To find the number of layers at which MoSe2 (P6_3/mmc) has an electron affinity of 4.21 eV (within 0.02 eV), I ran a series of LDA calculations with CP2K. Before these calculations, all structures had been relaxed with PBE+D3(BJ). Only 1, 2, 3 and 5 layers are available as settings for the runs.

A first calculation at 2 layers comes out at 4.06 eV. The value is below the target. With only one run there is no way to know which direction helps, so a second calculation at 3 layers follows and yields 4.15 eV. The direction was right, but the step was too small. Going further, to 5 layers, yields 4.22 eV. That meets the target within the tolerance, so we can stop here.